### Finding a target density among crystals that contain silicon

The search covers 10 crystals that contain silicon. Target: a density of 6.305 g/cm³, within 0.300 g/cm³. Each run is one LDA calculation in SIESTA for one candidate.

Each candidate has a known mean atomic mass, as follows:

```
candidate       structure  mean atomic mass (u)
CoNiSi2              P2_1                 43.45
CdSiAs2             I-42d                 72.58
SnSiO4             Pmn2_1                 35.13
TiTa2Si6             C222                 64.25
NbWSi2Ge2            C2/m                 79.70
ZrTi2TaSi8           Pmm2                 49.38
Si2GeSnO8           P-4m2                 31.29
Ru3Mo3SiGe2           P-6                 84.93
WSiC2                P3m1                 58.99
LiAlSi       half-Heusler                 20.67
```

Among crystals that contain silicon, earlier results link mean atomic mass and density: those with a higher mean atomic mass mostly have a higher density. This helps us pick. We calculate NbWSi2Ge2 first. It gives 9.163 g/cm³. The result is above the target. Next: a crystal with a lower mean atomic mass, namely WSiC2 (58.99 u). Result: 8.620 g/cm³. Above the target. Next candidate: CoNiSi2, with a lower mean atomic mass of 43.45 u. Result: 6.832 g/cm³. A straight line through the last two results reaches the target at a mean atomic mass near 38.87 u. The closest candidate still left is SnSiO4 (35.13 u), which gives 5.924 g/cm³. Result: no match. By the search rule and the data so far, the mean atomic mass should lie between 35.13 u and 43.45 u. The remaining candidates all fall outside this range. Closest result: SnSiO4, with 5.924 g/cm³.